### Locating a wanted volume per atom among crystals of space group I4/mmm

Among 13 crystals of space group I4/mmm, which one has a volume per atom of 26.717 Å³ to within 0.700 Å³? I find out by calculating candidates one by one with MACE-MPA-0, in MACE 0.3.16.

Known beforehand is the mean atomic mass of each candidate. It is listed here.

```
candidate      mean atomic mass (u)
Sr2CuCl2O2                     48.8
Ca2CuCl2O2                     35.2
Co2NiSi6                       38.3
Na4Ta2NbBiO12                  47.4
Ti3CN2                         30.6
Ga2BC2                         34.9
Mg2CuCl2O2                     30.7
Sr2RuO4                        48.6
BaMn2Bi2                      133.0
Cs2RbF3                        68.0
Al12NiAgRh2                    43.5
Zn2InPO2                       51.4
Sn4PbTe4S                     122.5
```

Among crystals of space group I4/mmm, a higher mean atomic mass has mostly gone with a larger volume per atom in earlier results. I let this guide which candidate to try.

For Na4Ta2NbBiO12, the first candidate, the result is 13.239 Å³. Too low. I therefore pick BaMn2Bi2, whose mean atomic mass is higher at 133.0 u, and obtain 28.025 Å³. Drawing a straight line through the two latest results, I expect the target at a mean atomic mass of roughly 125.4 u. Among those left, Sn4PbTe4S, at 122.5 u, is nearest, and I obtain 31.674 Å³. Contrary to the rule of thumb, Sn4PbTe4S lands further from the target. The mean atomic mass evidently does not decide everything, and the search goes on. To bring the value down I take Cs2RbF3, whose mean atomic mass of 68.0 u is lower. It yields 26.710 Å³. The result 26.710 Å³ for Cs2RbF3 lies close enough to 26.717 Å³, and I stop here, having made four runs.